We search 12 crystals that contain aluminium for one with an electronic permittivity of 6.968 within 0.200, calculating the electronic permittivity with EV93 in VASP for one candidate at a time. All crystal structures are relaxed beforehand with r2SCAN.

We collect the band gap of the candidates, taken from earlier calculations, in the following table.

```
candidate    structure  band gap (eV)
AlAgSe2           P3m1            1.4
Mg2AlCuTe4       I-42m            1.9
Mg2Al3GaO8          Cm            4.5
Mg2AlGa3O8          Cm            3.3
MgAl2O4            R3m            5.1
MgAlGaO4            Cm            3.6
MgAl2Se4         I-42m            2.7
AlAgS2            P3m1            2.2
Al2CuAgO4        P-6m2            1.1
Zn2AlCuTe4       I-42m            1.6
MgZnAlCuTe4        I-4            1.8
Al2GeSe          I-42d            1.6
```

Earlier results for crystals that contain aluminium show that those with a larger band gap mostly have a lower electronic permittivity, and this trend guides the choice among the candidates. The first candidate, Al2GeSe, gives 9.577. To bring the value down, we select Mg2AlGa3O8, whose band gap of 3.3 eV is larger, and obtain 3.449. A linear estimate from the last two points suggests a band gap near 2.3 eV. The closest remaining candidate is AlAgS2, at 2.2 eV, giving 6.959. This crystal meets the requirement, and no further candidates need checking.